The task is to find, among 11 crystals of space group P4/mmm, one with a density of states near the Fermi level within 0.010 states/eV per atom of 0.537 states/eV per atom. Each candidate requires a separate HSE06 calculation in VASP. Crystal structures were relaxed beforehand with r2SCAN.

The mean atomic mass of each candidate is already known and is listed below.

```
candidate	mean atomic mass (u)
VGa	60.3
CuAg	85.7
LuGa5Co	83.2
Hf3Pd5	133.4
BaGa2SnO6	49.1
Ti3Pd5	84.5
CrIr	122.1
HfIr	185.4
TiTaPb2O6	73.9
TaPd	143.7
AlFe5Si4	41.9
```

In earlier results for crystals of space group P4/mmm, the density of states near the Fermi level mostly rises with the mean atomic mass: a higher mean atomic mass goes with a higher density of states near the Fermi level. The candidates are chosen accordingly. Run 1: VGa, 0.361 states/eV per atom. Since the value lies below the target, CrIr is chosen for its higher mean atomic mass of 122.1 u. It yields 0.428 states/eV per atom. The result falls short of the target. The next candidate has a higher mean atomic mass: TaPd (143.7 u), giving 0.533 states/eV per atom. The tolerance is met, and this crystal is the one looked for. The search took three runs.